# Finding the strain along [001] under uniaxial stress at which In4CuAg (I422) reaches a target maximum zone-centre phonon frequency without LO shift

Goal: find the strain along [001] under uniaxial stress that gives In4CuAg (I422) a maximum zone-centre phonon frequency without LO shift of 171.6 cm⁻¹, to within 1.0 cm⁻¹. Method: PBEsol in the unnamed code. The available settings are 0, +1, +2 and +3 %. No other values can be run.

At +2 %, the first run gives 177.2 cm⁻¹. That is above the target. A single run cannot tell the direction, so we also try +1 %. It gives 183.7 cm⁻¹.

From the last two runs, a linear estimate gives about +2.9 %. The closest setting we can use is +3 %. This gives 171.6 cm⁻¹. The tolerance is met, and no further run is needed.